The question addressed here is which of 12 crystals that contain magnesium reaches a maximum zone-centre phonon frequency without LO shift of 434 cm⁻¹, with a tolerance of 20 cm⁻¹. It is answered by calculating the maximum zone-centre phonon frequency without LO shift with rev-vdW-DF2 in VASP, candidate by candidate. For each candidate, the volume per atom is available from earlier work and appears in the table below.

| candidate | volume per atom (Å³) |
|---|---|
| MgGeN2 (P3m1) | 12.15 |
| MgTe (R-3m) | 33.04 |
| MgI2 (CdI2 type) | 34.17 |
| Mg2Al2Te2S3 (P-3m1) | 24.05 |
| SrMgI4 (R-3m) | 38.20 |
| MgTe (zinc blende) | 33.83 |
| MgPbO2 (P4/nmm) | 18.27 |
| Mg2Ga2Te2S3 (P-3m1) | 24.08 |
| MgSn3O4 (P4mm) | 17.92 |
| MgPbS2 (R3m) | 28.15 |
| MgAg (CsCl type) | 17.96 |
| Mg2In2Te2S3 (P-3m1) | 26.26 |

Earlier results for crystals that contain magnesium show that those with a larger volume per atom mostly have a lower maximum zone-centre phonon frequency without LO shift. This trend guides the choice of the next candidate. For the first candidate, Mg2In2Te2S3, the calculation yields 370 cm⁻¹. This lies below the target. With its smaller volume per atom of 24.05 Å³, Mg2Al2Te2S3 is calculated next and gives 548 cm⁻¹. The straight line defined by the last two results meets the target at a volume per atom of approximately 25.47 Å³. The next calculation is therefore for Mg2Ga2Te2S3, whose volume per atom of 24.08 Å³ is the closest available, and it gives 421 cm⁻¹. The result is within the tolerance, and the search ends with this crystal.